# Screening crystals of 5 elements by transverse speed of sound

This search runs through 13 crystals of 5 elements one by one. It stops at a transverse speed of sound of 2.9 km/s, within 0.1 km/s. All calculations use SevenNet-0 in SevenNet.

Known values of the volume per atom, from earlier calculations, are as follows:

<table>
<tr><th>candidate</th><th>structure</th><th>volume per atom (Å³)</th></tr>
<tr><td>HfWSiGeO8</td><td>Imm2</td><td>10.612</td></tr>
<tr><td>Li4TaNb2BiO12</td><td>R3</td><td>11.268</td></tr>
<tr><td>K2In2TeSO2</td><td>Pmm2</td><td>27.529</td></tr>
<tr><td>Na3LiH8Cl4O4</td><td>C2/m</td><td>13.707</td></tr>
<tr><td>ScAlSnPbO6</td><td>R3</td><td>12.370</td></tr>
<tr><td>LiAlSiGeO6</td><td>C2</td><td>10.536</td></tr>
<tr><td>MgIn2Cd2SiO8</td><td>Cm</td><td>13.153</td></tr>
<tr><td>AlGaTeSeS</td><td>Cc</td><td>28.628</td></tr>
<tr><td>Sr2Pd4BiAsP2</td><td>Amm2</td><td>21.080</td></tr>
<tr><td>YScAl2In2N6</td><td>P3m1</td><td>11.622</td></tr>
<tr><td>Y4TaNb2SbO16</td><td>C2</td><td>12.725</td></tr>
<tr><td>TiTaCo2Rh2Ru2</td><td>Pmmm</td><td>13.747</td></tr>
<tr><td>BaSrHfTiO6</td><td>Cm</td><td>13.862</td></tr>
</table>

The choice is guided by earlier results for crystals of 5 elements. There, a larger volume per atom usually means a lower transverse speed of sound. First up: Sr2Pd4BiAsP2, with a calculated transverse speed of sound of 1.5 km/s. The result falls short of the target. So the search moves to a smaller volume per atom, picking HfWSiGeO8 (10.612 Å³). The result is 3.4 km/s. The linear estimate calls for a volume per atom near 13.367 Å³. The closest remaining candidate is MgIn2Cd2SiO8, with 13.153 Å³. The result is 2.6 km/s. A straight line through the last two results puts the target at a volume per atom of about 12.200 Å³. Of the remaining candidates, ScAlSnPbO6 comes nearest, at 12.370 Å³. It gives 3.0 km/s. This crystal fits the requirement. No further candidates are needed.